In this search, the setting that changes is the isotropic strain, and the goal is a shortest interatomic distance of 2.642 Å for Cu (fcc), within 0.008 Å. All runs use PBEsol in the unnamed plane-wave code. The calculations can only be carried out at a fixed set of settings, namely -0.74, 0, +1.32, +1.36, +3.89 and +5.55 %.

We begin at 0 %, which gives 2.520 Å. The value so far is too low. Since stretching the lattice lengthens the bonds, the next setting to try is +1.36 %, on the side this points to. It gives 2.554 Å. Following a straight line through the latest two runs leads to roughly +4.880 %. At +5.55 %, the closest setting, the value is 2.660 Å. One of the runs at +1.36 % and +5.55 % is above the target and the other below it. A run at +3.89 %, in between, gives 2.618 Å. The target of 2.642 Å falls in the gap between two neighbouring settings, +3.89 % and +5.55 %. Both results stay outside the tolerance, so no setting qualifies. The best available is +5.55 %, giving 2.660 Å, while a straight-line estimate between the two points to about +4.839 %.